Problem: which of 15 films that contain scandium has a band gap of 2.6 eV within 0.2 eV? The band gap is calculated one candidate at a time with r2SCAN in the unnamed code. For each candidate, the mean nearest-neighbour distance is available from earlier calculations. The values are these:

```
candidate,crystal structure,film,mean nearest-neighbour distance (Å)
YScPb(100),I4/mmm,4.5 Å,3.039
Sc5AlN6(100),C2/m,19.9 Å,2.160
Sc3S2(11-20),R-3m,3.6 Å,2.503
Sc2PtIr(110),P4/mmm,9.1 Å,2.727
ScInO3(11-20),R3c,5.5 Å,2.031
YSc2In2N5(100),C2/m,4.7 Å,2.122
ScAlGaN3(11-20),P3m1,9.7 Å,1.905
YScInN3(11-20),P3m1,5.0 Å,2.142
ScInCu2O4(11-20),P-3m1,6.5 Å,1.875
ScNbB2(100),Pmn2_1,7.9 Å,2.060
Sc3AlN4(010),C2/m,6.2 Å,1.976
CuScO2(11-20),P6_3/mmc,6.4 Å,1.862
ScTaO4(010),P2/c,5.7 Å,1.913
Sc4AlGaN6(010),C2/m,9.2 Å,2.053
ScHfTaO6(100),P4_2nm,7.2 Å,1.951
```

Earlier results for films that contain scandium show that those with a larger mean nearest-neighbour distance mostly have a smaller band gap. This guides the choice of the next candidate.

ScTaO4(010) is calculated first. Its band gap is 4.6 eV.

Too high. Next: Sc5AlN6(100), with a larger mean nearest-neighbour distance (2.160 Å). Result: 0.5 eV.

A linear estimate gives about 2.033 Å for the mean nearest-neighbour distance required. Among the candidates not yet calculated, ScInO3(11-20) is closest at 2.031 Å. Its result is 2.5 eV.

With this result the crystal matches the target of 2.6 eV within the tolerance, and the search stops.